At which pressure does the lattice parameter b of NiPdPt2Si4 (Pm) come to 3.435 Å, within 0.007 Å? To answer this, MACE-MPA-0 calculations are run in MACE at several settings. The set of settings for which runs can be carried out is fixed to 0, 4, 8, 12 and 16 GPa.

Starting at 0 GPa, the calculation returns 3.493 Å.

A result that is too high can be corrected with a known relation, namely that pressure usually shortens the lattice parameters. Following it, the search continues at 4 GPa, which gives 3.455 Å.

The last step helped without going far enough, so the search goes on to 12 GPa. There the result is 3.394 Å.

The last two results define a straight line that reaches the target at about 6.6 GPa. Since the closest setting available is 8 GPa, the next run uses it and gives 3.422 Å.

The target of 3.435 Å lies between the results for 4 GPa and 8 GPa, which are neighbouring settings, but neither result is within the tolerance. The closest is 8 GPa, with 3.422 Å. A straight line between the two results reaches the target at about 6.4 GPa.

The table below lists every run described above, in the order in which it was made.

```
pressure (GPa)	b (Å)
0	3.493
4	3.455
12	3.394
8	3.422
```